Goal: which of 12 crystals of space group C222 has a net spin moment per atom of 0.33 μB, within 0.01 μB? Net spin moment per atom calculated one candidate at a time, with PBEsol in the unnamed code.

Mean nearest-neighbour distance of the candidates, from earlier calculations:

| candidate | mean nearest-neighbour distance (Å) |
|---|---|
| HfTiV2O8 | 1.9148 |
| Mg4CoNi | 2.6142 |
| V2Zn3Al3 | 2.5863 |
| V2Zn5Pt | 2.6159 |
| V2Zn5Al | 2.6514 |
| ZrHfMo2O8 | 2.0199 |
| HfTiNb2O8 | 2.0030 |
| HfTiTa2O8 | 2.0065 |
| TiNbGe2O8 | 1.9142 |
| Mg12Co5Ni | 2.6064 |
| Hf2TiRuO8 | 1.9814 |
| Hf2TiVO8 | 1.9536 |

For crystals of space group C222, a larger mean nearest-neighbour distance mostly goes with a larger net spin moment per atom. That is from earlier results. We use it to pick the next candidate. First calculation, Hf2TiRuO8: 0.17 μB. Under target, so larger mean nearest-neighbour distance next. Candidate V2Zn3Al3, mean nearest-neighbour distance 2.5863 Å. Result: 0.04 μB. Wrong direction with V2Zn3Al3, despite its mean nearest-neighbour distance. Keep searching. Under target, so larger mean nearest-neighbour distance next. Candidate V2Zn5Al, mean nearest-neighbour distance 2.6514 Å. Result: 0.56 μB. From the last two results, a straight line points to a mean nearest-neighbour distance of about 2.6226 Å. Ran V2Zn5Pt (2.6159 Å): 0.33 μB. That matches the target of 0.33 μB. This is the crystal we looked for.